### Which of the crystals that contain zirconium has the wanted elastic constant C33?

This example searches 15 crystals that contain zirconium for an elastic constant C33 of 400.0 GPa, within 10.0 GPa. Using UPET 0.3.1 with PET-OMat-S, we calculate the candidates one by one. For each candidate, the formation energy is known from earlier calculations:

| candidate | structure | formation energy (eV/atom) |
|---|---|---|
| Zr5SiN8 | I-4 | -1.365 |
| ZrTaN2 | P-3m1 | -1.176 |
| ZrHfCrN3 | I4mm | -1.342 |
| Zr4HfN5 | I4/m | -1.818 |
| Zr2Nb4C3 | P-3m1 | -0.533 |
| Zr3Hf2Al | R32 | -0.117 |
| ZrNbN2 | P-3m1 | -1.149 |
| ZrNbSiC | R3m | -0.578 |
| SrZrNi10 | P6/mmm | -0.130 |
| ZrTiCr2N4 | P4/mmm | -1.059 |
| ZrCrCN | R3m | -0.723 |
| ZrHf2MoN4 | P4mm | -1.423 |
| SrZrBi2 | R-3m | -0.539 |
| ZrTi2CN2 | P3m1 | -1.465 |
| ZrInFeAu | P4mm | -0.209 |

Since earlier results for crystals that contain zirconium show that a higher formation energy mostly goes with a lower elastic constant C33, we can use the formation energy to guide the choice.

1. The first candidate is Zr4HfN5, with an elastic constant C33 of 492.4 GPa.
2. This is too high, so a crystal with a higher formation energy comes next: ZrTi2CN2, with -1.465 eV/atom. It gives 437.6 GPa.
3. Joining the last two results with a straight line points to a formation energy near -1.223 eV/atom. The closest remaining candidate is ZrTaN2, at -1.176 eV/atom, which yields 498.2 GPa.
4. Here the result for ZrTaN2 went the wrong way, against what the rule of thumb suggests. The formation energy is therefore not all that counts. We continue with the search. Since the value is too high, we turn to ZrCrCN, with a higher formation energy of -0.723 eV/atom. The result is 367.9 GPa.
5. As the value falls short of the target, a crystal with a lower formation energy is chosen next. This is ZrTiCr2N4, at -1.059 eV/atom, and the result is 395.2 GPa.

Since the result lies within the tolerance of the target, this is the crystal we were searching for.